Sought: one of 9 crystals of space group R3 with a transverse speed of sound of 3.29 km/s, within 0.04 km/s. Candidates are calculated one at a time with PBEsol in GPAW.

Values of the volume per atom, taken from earlier calculations, are listed for all candidates.

| candidate | volume per atom (Å³) |
|---|---|
| ScAl3O6 | 9.30 |
| LuYSc2O6 | 13.13 |
| AlGa2InS6 | 18.78 |
| Sr3Ga3Si2GeH3 | 18.43 |
| ScIn3O6 | 12.43 |
| MgZnGe2O6 | 9.89 |
| AlGaIn2S6 | 19.71 |
| Zn2SiSnO6 | 10.16 |
| Ru4Si3Ge | 13.23 |

The choice is guided by earlier results for crystals of space group R3: a larger volume per atom usually comes with a lower transverse speed of sound. For Ru4Si3Ge, the first candidate, the transverse speed of sound is 3.44 km/s. This is too high, so the next candidate has a larger volume per atom: AlGa2InS6, with 18.78 Å³. It gives 2.88 km/s. The value lies below the target, so Sr3Ga3Si2GeH3 is chosen for its smaller volume per atom, 18.43 Å³. It yields 3.09 km/s. The three runs ended without a result for 3.29 km/s. No untried candidate has a volume per atom between 13.23 Å³ and 18.43 Å³, the range in which the results and the search rule place the wanted crystal. The closest was Ru4Si3Ge, with 3.44 km/s.